**Finding the biaxial strain in its plane that gives ZnWO4 (single layer) the wanted mean nearest-neighbour distance**

The target is a mean nearest-neighbour distance of 1.8506 Å for ZnWO4 (single layer), within 0.0010 Å. I varied the biaxial strain in its plane and calculated each setting with PBEsol in Quantum ESPRESSO. The settings available to me are -1, 0, +1 and +2 %, and nothing in between.

I started at 0 %. That gives 1.8526 Å. The current value is too high. The relevant fact here is that stretching a crystal usually moves its atoms apart. Following it, the next setting is -1 %. That run gives 1.8475 Å. I ran out of settings to try. The target of 1.8506 Å is bracketed by -1 % and 0 %, which sit next to each other. Neither result is close enough. The best available is 0 %, at 1.8526 Å. Drawing a straight line between the two results, the target would fall at about -0.4 %.